## Solving for strain along [110] under uniaxial stress at a prescribed volume per atom of LiLaZn4Ge4 (P4mm)

The strain along [110] under uniaxial stress is sought at which the volume per atom of LiLaZn4Ge4 (P4mm) comes to 19.212 Å³, within 0.020 Å³. The volume per atom is calculated with PBEsol in SIESTA. Only the settings -3, -1.5, 0, +1.5 and +3 % are available for calculation.

The first run is at 0 % and gives 18.976 Å³.

It is known that stretching a crystal usually gives it more volume. With the value too low, the search moves to +3 %, which gives 19.200 Å³.

This is within the tolerance, and the search ends.